For Ge4Te3Se (Pm), the pressure was sought at which the calculated mean nearest-neighbour distance equals 2.6894 Å within 0.0010 Å. All runs used r2SCAN in VASP. Runs are restricted to 0, 2, 4 and 6 GPa.

The search begins at 0 GPa, where the result is 2.7052 Å. It is known that pressure usually brings the atoms closer together. With the current value too high, 4 GPa is chosen next and yields 2.6920 Å. A further step in the same direction, to 6 GPa, gives 2.6864 Å. For the neighbouring settings 4 GPa and 6 GPa, the results lie on either side of 2.6894 Å, yet neither is close enough. The search therefore ends without a match. The nearest result, 2.6920 Å, belongs to 4 GPa, and a linear estimate puts the target at about 4.9 GPa.